# Picking a crystal from crystals of space group F-43m that contain indium by its density of states near the Fermi level

Which of 9 crystals of space group F-43m that contain indium had a density of states near the Fermi level of 0.232 states/eV per atom, within 0.010 states/eV per atom? To find out, we calculated the density of states near the Fermi level of one candidate at a time, using LDA in Elk. As a first step, done beforehand, the crystal structures had been relaxed with PBEsol. We already had the mean atomic mass of all candidates, as shown in the table below.

```
candidate	mean atomic mass (u)
Na2InPb	92.00
Li2InAu	81.42
Li2InAg	59.14
InNiPd2	96.59
Li2InPd	58.78
Li2InRh	57.90
Na2AlIn	46.95
Na2InSn	69.88
Na2GaIn	57.63
```

From earlier results we knew that, for crystals of space group F-43m that contain indium, the density of states near the Fermi level mostly rose with the mean atomic mass. So when we needed a higher density of states near the Fermi level, we looked at candidates with a higher mean atomic mass.

The first candidate was Li2InPd, and its density of states near the Fermi level came out as 0.371 states/eV per atom.

We were above the target. Following the rule of thumb, we tried Na2GaIn, whose mean atomic mass of 57.63 u is lower. The result was 0.228 states/eV per atom.

This was the crystal we had been looking for, so the search stopped here.